### Search over pressure for a specified minimum direct gap of CaHf2PbO6 (Amm2)

This memo sets out a search for the pressure giving CaHf2PbO6 (Amm2) a minimum direct gap of 3.109 eV within 0.010 eV, using PBEsol calculations in VASP 6.6.1. The settings that can be calculated are 0, 2.5, 5 and 10 GPa. Values in between cannot be run.

The initial run was made at 0 GPa and gave 3.287 eV. Because the first setting was at the edge of the range and its value was too high, the remaining settings all lie in one direction. 2.5 GPa follows and returns 3.183 eV. Drawing a straight line through the two most recent results puts the target near 4.3 GPa. At 5 GPa, the closest available setting, the result is 3.103 eV. That lies within tolerance, and no further runs are needed.